Which of 8 elemental crystals has a minimum optical phonon frequency of 84.9 cm⁻¹, within 3.0 cm⁻¹? The minimum optical phonon frequency is calculated for one candidate at a time. The calculations use PW91 in SIESTA.

For each candidate, the mean nearest-neighbour distance has already been calculated. The values are collected below.

```
candidate,mean nearest-neighbour distance (Å)
Y (hcp),3.531
Mg (hcp),3.170
Te (P3_121),2.953
Ni (hcp),2.488
Ru (hcp),2.665
Rh (hcp),2.706
Se (P3_121),2.477
Pd (hcp),2.766
```

For elemental crystals, earlier results link two properties. When the mean nearest-neighbour distance is larger, the minimum optical phonon frequency is mostly lower. The search follows this trend. Start with Se. The calculation gives 107.2 cm⁻¹. Too high. The next candidate needs a larger mean nearest-neighbour distance. That is Ru, at 2.665 Å. Its result is 189.1 cm⁻¹. Ru shows the limits of the guide. Its result is further from the target. The mean nearest-neighbour distance does not explain everything. The search goes on. The next candidate, Y, has a larger mean nearest-neighbour distance of 3.531 Å and gives 87.0 cm⁻¹. The value lies within the tolerance. The crystal we wanted has been found.